From a set of 13 crystals of three elements, a crystal with a band gap of 2.278 eV is sought, with a tolerance of 0.200 eV. The band gap is computed for one candidate at a time using HSE06 in the unnamed plane-wave code. The geometries were taken from an earlier relaxation carried out with PBEsol. Each candidate is listed below together with its mean atomic mass, which is already known.

| candidate | structure | mean atomic mass (u) |
|---|---|---|
| Zn2CdO3 | Imm2 | 48.5 |
| B2PN | P3m1 | 16.7 |
| GaInS2 | Pmn2_1 | 62.2 |
| Co3NiCu4 | Pm | 61.2 |
| MgZnO2 | C2/m | 30.4 |
| V2NiO6 | P-1 | 28.5 |
| MgCO3 | R-3c | 16.9 |
| BaSrO4 | I422 | 48.2 |
| HfTiO4 | Pc | 48.4 |
| Ta3VN2 | P3m1 | 103.6 |
| MgHf3N4 | Pm-3m | 77.0 |
| ZrHfO4 | P2_1/m | 55.6 |
| SrPdAs | P6_3/mmc | 89.7 |

In earlier results for crystals of three elements, those with a higher mean atomic mass have mostly shown a smaller band gap. The search makes use of this relation when selecting candidates.

For SrPdAs, the first crystal considered, the calculation gives 0.000 eV.

The value lies below the target. The search therefore moves to GaInS2, whose mean atomic mass of 62.2 u is lower, and obtains 2.198 eV.

With this result the search is complete after two runs. The crystal matches 2.278 eV within the tolerance.